For LiBiO2 (P4mm), we look for the biaxial strain in the (100) plane that gives a minimum optical phonon frequency of 218.00 cm⁻¹ within 0.50 cm⁻¹, using PBE+D3(BJ) calculations in VASP. Runs are possible only at 0, +1.5, +3 and +4.5 %, and the search therefore stays within this set.

We begin with a run at +4.5 %. It gives 207.79 cm⁻¹. The value from the first run is too low. That run used an extreme setting, so the search moves to the one side left open and tries +1.5 %. The result is 214.73 cm⁻¹. A straight line through the last two runs reaches the target at about +0.1 %. The nearest available setting is 0 %, and it gives 217.77 cm⁻¹. The value falls within the tolerance. We stop the search.